A density of 3.968 g/cm³, within 0.300 g/cm³, is sought among 12 crystals of two elements. Candidates are calculated one after another with PBE in CP2K 2026.2.

The table below gives the known mean atomic mass of every candidate.

\begin{tabular}{lr}
\hline
candidate & mean atomic mass (u) \\
\hline
Al2W (antifluorite) & 79.3 \\
RuRe (P-3m1) & 143.6 \\
Cu3Pd (Cu3Au type) & 74.3 \\
PtGe2 (Pnnm) & 113.4 \\
CrP (NiAs type) & 41.5 \\
IrAs2 (P2\_1/c) & 114.0 \\
CoSb2 (Pnnm) & 100.8 \\
Si5C2 (R3m) & 23.5 \\
CoGe (CsCl type) & 65.8 \\
SrH2 (Pnma) & 29.9 \\
SiO2 (P4\_2/mnm) & 20.0 \\
MnAs (NiAs type) & 64.9 \\
\hline
\end{tabular}

Earlier results for crystals of two elements show that those with a higher mean atomic mass mostly have a higher density. This trend guided the choice of candidates.

The first candidate is CoGe. Its density is 8.612 g/cm³.

This exceeds the target. SiO2 is chosen next, since its mean atomic mass of 20.0 u is lower. The result is 4.153 g/cm³.

The crystal meets the condition. The search took two runs.